For HfRhGe (P-62m), the share of Ge replaced by Si is to be found at which the formation energy equals -1.005 eV/atom within 0.010 eV/atom. To this end, a series of calculations is performed in CP2K 2026.2 with PBEsol. Runs were possible at 0, 33.3, 66.7 and 100 % only, and the discussion below is confined to these settings.

The first calculation, at 33.3 %, gives -0.918 eV/atom. As the value exceeds the target and the direction of change is not yet known, a second run is carried out at 100 %. It gives -1.069 eV/atom. A linear estimate based on the last two runs places the target near 72 %. The closest setting that can be used is 66.7 %, and there the result is -1.003 eV/atom. This lies within the tolerance, and the search therefore ends after three runs.